**A search among films with (11-20) faces for a given ionisation energy**

We look among 9 films with (11-20) faces for one with an ionisation energy of 5.517 eV, within 0.040 eV. The ionisation energy is calculated for one candidate at a time, with PBEsol in Quantum ESPRESSO 7.5.

Earlier calculations provide the following values of band gap.

```
candidate         crystal structure   film  band gap (eV)
Al2PN(11-20)                   P3m1  5.2 Å            1.4
Ga2InCuO4(11-20)              P-6m2  4.5 Å            0.3
Mg3ZnS4(11-20)                 R-3m  9.1 Å            1.3
Mg5TeS4(11-20)                 R-3m  3.8 Å            1.8
Sn5Se4S(11-20)                 R-3m  8.4 Å            0.7
Ge3C(11-20)                     R3m  3.6 Å            0.5
Sc3C2F(11-20)                 P-3m1  9.9 Å            0.4
InGaZnO4(11-20)                 R3m  6.6 Å            1.6
Al3InN4(11-20)                 P3m1  6.4 Å            1.5
```

Earlier results for films with (11-20) faces show that a larger band gap mostly goes with a higher ionisation energy. This guides the choice.

The search begins with Al2PN(11-20), which gives 5.390 eV. Since this is too low, a crystal with a larger band gap is taken next: Al3InN4(11-20), with a band gap of 1.5 eV, which gives 5.507 eV. The result is close enough to 5.517 eV, so this is the crystal looked for.